The aim is to find the strain along [010] under uniaxial stress at which Ti2W5 (C2/m) has a volume per atom of 15.60 Å³, within 0.01 Å³. The volume per atom is calculated with PBEsol in VASP. The settings at which a run can be performed are -1.6, -0.8, 0, +0.8 and +1.6 %, and no intermediate values are available.

A first calculation at 0 % gives 15.64 Å³. So far the result is too high. It is known that stretching a crystal usually gives it more volume. The next setting is therefore -1.6 %, and it yields 15.55 Å³. Fitting a straight line to the last two results puts the target near -0.71 %. The run is made at -0.8 %, the nearest available setting, and gives 15.60 Å³. The value is within the tolerance. The search ends.